Search over pressure for the maximum atomic spin moment of BiFeO3 (R3c)

This search looks for the pressure that gives BiFeO3 (R3c) a maximum atomic spin moment of 3.91 μB, with a tolerance of 0.01 μB. All runs use r2SCAN in VASP 6.6.1. Geometries were taken from a prior relaxation with PBE. The available settings are limited to 0, 5, 10, 15 and 20 GPa.

The search starts at 0 GPa, which gives 3.97 μB. With the extreme setting, the first result was too high. The search therefore continued on the one remaining side with 5 GPa, which gave 3.95 μB. A straight line through the last two runs reaches the target at about 15.0 GPa. The nearest available setting, 15 GPa, gives 3.91 μB. The target of 3.91 μB is met within the tolerance, and the search is complete.